**Tuning the band gap of ZrTi3O8 (P2/m) through the biaxial strain in the (010) plane**

The aim of this part of the work was to locate the biaxial strain in the (010) plane for which the band gap of ZrTi3O8 (P2/m) equals 2.39 eV within a tolerance of 0.01 eV. The calculations were carried out with SCAN in VASP. The structures entering the calculations were taken from an earlier relaxation with r2SCAN. Since runs are possible only at -3, -2, -1 and 0 %, the answer is restricted to these values.

At 0 %, the initial run gives 2.32 eV.

With the first run at the edge of the range giving too low a value, the search could continue in one direction only, and the run at -1 % then gave 2.35 eV.

The straight line defined by the last two results crosses the target at approximately -2.3 %, so the next run was made at -2 %, the nearest available setting. It yields 2.40 eV.

This value lies within the tolerance, so the search was complete after three runs.

All calculations referred to in the preceding paragraphs are gathered in the table below, listed chronologically.

```
strain (%)  band gap (eV)
0                    2.32
-1                   2.35
-2                   2.40
```